Share of Lu replaced by Sc needed for a chosen lattice parameter c in LuOs2 (P6_3/mmc)

The aim here is to find the share of Lu replaced by Sc at which LuOs2 (P6_3/mmc) has a lattice parameter c of 8.68 Å, give or take 0.01 Å. Each run uses PBEsol in VASP. The available settings are limited to 0, 25, 50, 75 and 100 %.

At 25 %, the first result is 8.64 Å. This is too low, and the right direction is not yet known. At 50 %, the second run gives 8.60 Å. Using a straight line through the two latest runs, the estimate is about 0 %. The nearest setting available is 0 %. Result: 8.68 Å. This result is within tolerance, and the search is done.